The volume per atom of CdTe (zinc blende) should come to 35.411 Å³, within 0.010 Å³. I search over the strain along [111] under uniaxial stress, with r2SCAN+SOC in the unnamed plane-wave code. Runs are possible at -1, -0.5, 0, +0.5 and +1 % only.

At 0 % the result is 35.253 Å³.
Current result: too low. Because stretching a crystal usually gives it more volume, the next setting is +1 %. It gives 35.404 Å³.
That meets the target of 35.411 Å³, and I end the search.